The search varies the share of Ti replaced by Sn until the maximum zone-centre vibration frequency of TiO2 (I4_1/amd) matches 724.91 cm⁻¹ within 4.00 cm⁻¹, using PBEsol in the unnamed plane-wave code. Runs are possible at 0, 25, 50, 75 and 100 % only.

The initial setting is 50 %, and the result is 787.33 cm⁻¹.

That exceeds the target. To learn which way to go, a second run at 100 % follows and returns 723.44 cm⁻¹.

This meets the target of 724.91 cm⁻¹ within the tolerance, so no further run follows.

An interpolation between the runs puts the exact value of 724.91 cm⁻¹ near 98.8 %.